The aim is to find the biaxial strain in the (100) plane at which TaNbO4 (P2_1/c) has a density of 7.53 g/cm³, within 0.01 g/cm³. The density is calculated with SevenNet-l3i5 in SevenNet. The available settings are restricted to 0, +1.2, +2.4 and +3.6 %.

The first run, at +3.6 %, gives 7.45 g/cm³.

So far the result is too low. It is known that stretching a crystal usually lowers its density. The next setting is therefore +1.2 %, and it yields 7.61 g/cm³.

By a linear estimate through the last two points, the target lies at about +2.4 %. The next run uses +2.4 % and yields 7.53 g/cm³.

The value is within the tolerance. The search ends.